## Searching crystals that contain copper for a target transverse speed of sound

In this example we had 10 crystals that contain copper and wanted to find one with a transverse speed of sound of 3.1 km/s, within 0.1 km/s. We calculated the transverse speed of sound with LDA in VASP, one candidate at a time.

We began by looking up the volume per atom of each candidate, which earlier calculations had already provided. These values are collected here.

| candidate | structure | volume per atom (Å³) |
|---|---|---|
| CuI | zinc blende | 25.3 |
| GaInCu2O4 | P2/m | 11.9 |
| Al2CoCu | P4/mmm | 11.7 |
| CuAgBr2 | P-4m2 | 23.9 |
| ScInCu2 | Heusler | 15.2 |
| ScInCu2O4 | P-3m1 | 12.7 |
| AlCuAg | half-Heusler | 16.0 |
| AlCuO2 | R-3m | 9.7 |
| InCuO2 | P6_3/mmc | 13.3 |
| AlCuO2 | P6_3/mmc | 9.7 |

We used a trend seen in earlier results for crystals that contain copper: those with a larger volume per atom mostly had a lower transverse speed of sound. This guided which candidate we picked.

1. As the first candidate we took GaInCu2O4. The result was 2.8 km/s.
2. The last value was too low, so we looked for a smaller volume per atom. With 9.7 Å³, AlCuO2 (R-3m) fit, and it gave 4.1 km/s.
3. We drew a straight line through the last two results. It reached the target at a volume per atom of about 11.4 Å³, so we took Al2CoCu, the closest remaining candidate at 11.7 Å³. It gave 3.6 km/s.

This search did not find a crystal, and it is worth seeing why it stopped. The results so far, read through the search rule, placed the wanted volume per atom between 11.7 Å³ and 11.9 Å³, and no untried candidate lay in that range. The closest one was GaInCu2O4, with 2.8 km/s. In total the search took three runs.